The question is which strain along [11-20] under uniaxial stress brings the density of AlMo4C3 (P6_3/mmc) to 8.011 g/cm³, within 0.009 g/cm³. Calculations with PET-OMAD-S in UPET 0.3.1 answer it. Runs are possible only at -3, -1.5, 0, +1.5 and +3 %.

The search starts at 0 %. The result is 7.919 g/cm³. So far the result is too low. Since stretching a crystal usually lowers its density, the next setting is -3 %. It gave 8.010 g/cm³. This meets the target of 8.011 g/cm³ within the tolerance. The search stops after two runs.